**Density of K3NaCr2O8 (P-3m1) as a function of pressure**

Here the density of K3NaCr2O8 (P-3m1) should come out at 2.77 g/cm³, within 0.02 g/cm³. The unknown is the pressure. We search for it with PBE runs in VASP 6.6.1. Calculations can be run at 0, 1.5, 3 and 6 GPa, and at no other setting.

The first run is at 0 GPa. It gives 2.64 g/cm³.

The current value is too low. It is known that pressure raises the density. This points towards 1.5 GPa, which gives 2.77 g/cm³.

This meets the target of 2.77 g/cm³. We stop here.